The question here is at which biaxial strain in the (010) plane the in-plane stress of WMo3Te8 (Pmm2) reaches 2.3 GPa, within 0.2 GPa. Calculations with rev-vdW-DF2 in CP2K are used to answer it. Calculations are available only at the following settings: -1.6, -0.8, +0.8 and +1.6 %.

The search opens with a run at −0.8 %, which gives −1.2 GPa. With the result too low, we can rely on a simple physical fact: more stretching needs more tensile stress. The setting that this suggests next is +0.8 %, and it gives 1.1 GPa.

A linear estimate from the last two points puts the target near +1.63 %, so we run at +1.6 %, the closest setting, and obtain 2.2 GPa. That is close enough to the target of 2.3 GPa, and the search stops.